Among 13 crystals that contain caesium, we looked for one with a mean nearest-neighbour distance of 2.8787 Å, within 0.0600 Å. The mean nearest-neighbour distance was calculated with MACE-MPA-0+D3(BJ) in MACE 0.3.16, candidate by candidate.

The mean atomic mass was already known for every candidate. It is listed below.

```
candidate     structure  mean atomic mass (u)
CsRbPb2I6        P4/mmm                   139
CsAsH2O4         P2_1/m                    34
CsBrO3              R3m                    52
Cs2SnI6           Fm-3m                   127
Cs2Ag2SiGeO6         C2                    57
Cs2BaPbBr6       P4/mmm                   109
Cs2NaFeF6         Fm-3m                    46
Cs2SnPbBr6        Fm-3m                   107
Cs3I2Br            Cmmm                   122
Cs2MgS2O6          R-3m                    41
Cs2BiSbO4            C2                    83
CsRbSnBr6         F-43m                    91
Cs2ScCoBr6        P-3m1                    85
```

The choice followed earlier results for crystals that contain caesium. In these, the mean nearest-neighbour distance was mostly larger where the mean atomic mass was higher. First came Cs2MgS2O6. Its mean nearest-neighbour distance was 1.8950 Å. Too low. The next candidate needed a higher mean atomic mass. CsRbSnBr6 had 91 u and gave 2.9019 Å. That was within the tolerance, so this crystal was the one sought. No more crystals were tried.